We look for the share of Ge replaced by Si at which ZrCo6Ge6 (P6/mmm) has a volume per atom of 11.522 Å³, within 0.050 Å³. The runs use LDA in GPAW. The set of settings for which results can be obtained is limited to 0, 33.3, 66.7, 83.3 and 100 %.

The search begins at 66.7 %, where the value is 11.817 Å³. The value is too high, and the direction is not yet known. A second run at 83.3 % gives 11.651 Å³. From the last two runs, a straight line puts the target near 96 %. Taking the closest setting, 100 %, gives 11.503 Å³. This meets the target 11.522 Å³ within the tolerance. The search ends, having taken three runs.

The table below collects every run described so far, in the sequence in which they were performed.

```
share replaced (%)	volume per atom (Å³)
66.7	11.817
83.3	11.651
100	11.503
```